Which of 11 crystals of space group Cm that contain sulfur has a minimum direct gap of 0.22 eV, within 0.03 eV? Calculations with PBEsol in CP2K are run for one candidate at a time.

The table below lists the volume per atom for each candidate. These values come from earlier calculations.

\begin{tabular}{lr}
\hline
candidate & volume per atom (Å³) \\
\hline
BiSbTe2S & 30.8 \\
KPH2SO3 & 14.2 \\
AlGaIn2S5O & 19.2 \\
SbAsTe2S & 27.7 \\
Ti2Pt2SeS7 & 19.1 \\
Lu2AlGaS5O & 19.5 \\
Pt2Sn2SeS7 & 22.7 \\
ZnCdHg2S4 & 23.8 \\
Sc2AlGaS5O & 18.3 \\
Cd3HgS4 & 25.3 \\
Zn2Cd2SeS3 & 23.1 \\
\hline
\end{tabular}

Earlier results for crystals of space group Cm that contain sulfur show that the volume per atom and the minimum direct gap mostly move in opposite directions. This trend guides the choice of candidates. The search starts with SbAsTe2S, which gives 0.39 eV. This result is too high. A crystal with a larger volume per atom is taken next. This is BiSbTe2S, with a volume per atom of 30.8 Å³, and it gives 0.24 eV. With this result the sought crystal is found. The search is complete.